Using PBEsol in SIESTA 5.4.2, we calculate the volume per atom of 10 crystals of space group R32 one at a time until one comes to 14.5 Å³, within 0.8 Å³.

As a guide, the following table lists the mean atomic mass of each candidate, which is known beforehand.

| candidate | mean atomic mass (u) |
|---|---|
| Pb5Sb | 193 |
| Co3Au3O8 | 64 |
| Pb5Bi | 207 |
| InAu5 | 183 |
| LaYAl2O6 | 38 |
| GaCu3O3 | 44 |
| ScInO3 | 42 |
| GaAg3O3 | 63 |
| Pb5As | 185 |
| Pb5P | 178 |

We choose with a rule drawn from earlier results for crystals of space group R32: a higher mean atomic mass mostly means a larger volume per atom.

We calculate ScInO3 first and obtain 12.3 Å³. Too low. The next candidate, GaAg3O3, has a higher mean atomic mass (63 u) and gives 14.3 Å³. This result is within the tolerance of the target value, so the search stops, having needed two runs.